**Adjustment of number of layers to meet a band gap specification for PbSnS2 (Amm2)**

Question: at which number of layers does the band gap of PbSnS2 (Amm2) reach 1.4 eV, within 0.1 eV? Calculations with LDA in GPAW are used to answer it. Prior to the calculations, each structure was relaxed with r2SCAN+rVV10. Runs are available only at 1, 2, 3 and 5 layers.

First, at 5 layers: 0.0 eV. Run one was made at the end of the range and returned too low a value. That leaves settings on one side only. 3 layers comes next and gives 0.3 eV.

The trend is right but the step was too small, so 2 layers was tried next, giving 0.8 eV. Not far enough yet. At 1 layer, one step further, the result is 1.4 eV. Since this is within tolerance, the search ends after four runs.